**Matching a set longitudinal speed of sound within crystals of four elements**

The task is to find, among 15 crystals of four elements, the one with a longitudinal speed of sound of 7.02 km/s within 0.20 km/s. Calculations with PBEsol in VASP treat the candidates one by one.

Earlier calculations provide the volume per atom of every candidate. The table shows these values.

| candidate | volume per atom (Å³) |
|---|---|
| LiGaHg2Te4 (I-4) | 31.599 |
| BeCd2Te2Se (I-4m2) | 27.925 |
| MgZnGa4O8 (F-43m) | 10.428 |
| Li2AlGaO4 (C2/m) | 8.462 |
| ZnHgTeS (R3m) | 26.522 |
| AlGaIn2Sb4 (I-42m) | 31.651 |
| Sc2GaInS6 (R3) | 20.317 |
| Na4Mg2Se3S (Fmm2) | 26.896 |
| ScGaIn4N6 (C2/m) | 11.853 |
| MgZnAsI (P3m1) | 29.373 |
| Al4Ga2As5P (P3m1) | 22.414 |
| HfTaNbC3 (I4mm) | 11.346 |
| In2CdSnAs4 (I-42m) | 28.139 |
| Rb2NaRhF6 (Fm-3m) | 15.174 |
| Ga4Si2SeS (I-4) | 22.111 |

The search relies on a trend from earlier results for crystals of four elements: where the volume per atom is larger, the longitudinal speed of sound is mostly lower.

The first result, for ScGaIn4N6, is 6.44 km/s. Since the value lies below the target, the search picks Li2AlGaO4, whose volume per atom of 8.462 Å³ is smaller. It gives 7.85 km/s. A straight line through the last two results reaches the target at a volume per atom near 10.458 Å³. Nearest among those left is MgZnGa4O8 (10.428 Å³), with a result of 7.13 km/s. With this match, the search concludes after three runs.